Finding the biaxial strain in the (001) plane that gives SiGe6Sn (Cm) a chosen mean nearest-neighbour distance

For SiGe6Sn (Cm), the question is at which biaxial strain in the (001) plane the mean nearest-neighbour distance reaches 2.466 Å, within 0.003 Å. Calculations with PBEsol in GPAW answer it one run at a time. Only the following settings can be computed: -3, -1.5, 0, +1.5 and +3 %.

The search opens at +3 %, with a result of 2.483 Å. With the current result too high, physics offers a clear hint: stretching a crystal usually moves its atoms apart. Following that hint, the search moves to +1.5 %, which gives 2.472 Å. A linear estimate from the last two runs puts the target near +0.7 %. The nearest setting we can use is 0 %, and it yields 2.459 Å. The target of 2.466 Å falls in the gap between two neighbouring settings, 0 % and +1.5 %. Both results stay outside the tolerance, so no setting qualifies. The best available is +1.5 %, giving 2.472 Å, while a straight-line estimate between the two points to about +0.8 %.